As (R-3m): search over share of As replaced by P for a target volume per atom

Calculations with PBE+D3(BJ) in VASP were used to find the share of As replaced by P that brought the volume per atom of As (R-3m) to 17.0 Å³, within 0.3 Å³. We could run the calculations at 0, 25, 50, 75 and 100 %, and at no other settings.

Started at 100 %. Result: 14.9 Å³. The first run had used a setting at one end of the range, and its result was too low. Only settings on one side were left, so 75 % came next. It gave 17.0 Å³. That met the target within the tolerance. The search was closed after two runs.